Let's search 11 films that contain barium for one whose ionisation energy comes to 5.6 eV, within 0.2 eV, calculating one candidate at a time with HSE06@PBE in GPAW. Before any of these calculations, the crystal structures had been relaxed with PBE, which is another method. Earlier calculations have the band gap for all the candidates, listed below.

```
candidate        crystal structure                     film  band gap (eV)
BaGa2As2(010)               P2_1/c                   20.2 Å            1.1
BaCaF4(11-20)                 R-3m                    8.4 Å            7.5
BaI2(010)                     Pnma                   10.9 Å            5.1
BaF2(111)                 fluorite                   10.8 Å            8.0
BaCl2(110)                       –  10 Å, Ba at the surface            6.0
BaS(001)                 rock salt                   19.3 Å            3.0
BaClF(100)                  P4/nmm                    6.6 Å            6.0
Ba2YTaO6(110)                Fm-3m                    9.0 Å            3.7
Ba2AgSb(110)               Heusler                   14.8 Å            0.6
BaSeS(010)                      Cc                    7.4 Å            2.0
BaAg2SnSe4(001)               I222                    4.3 Å            2.5
```

We can lean on earlier results here. For films that contain barium, a larger band gap mostly comes with a higher ionisation energy.

The search opens with BaSeS(010), with an ionisation energy of 4.4 eV. The result lies below the target. The next candidate therefore has a larger band gap, namely BaS(001) at 3.0 eV, and gives 4.9 eV. Drawing a straight line through these two points, the target falls near a band gap of 4.4 eV. Closest among the remaining crystals is BaI2(010) (5.1 eV), which gives 7.3 eV. A linear estimate from the last two results suggests a band gap of roughly 3.6 eV. The nearest remaining candidate is Ba2YTaO6(110), with 3.7 eV, and it gives 6.5 eV. Between 3.0 eV and 3.7 eV: that's the band gap the wanted crystal should have, judging by the results and the rule we followed. Unfortunately, none of the untried candidates has a band gap in that interval, so there's nothing left to pick. Of the four runs we made, the one that got nearest was for BaS(001), at 4.9 eV.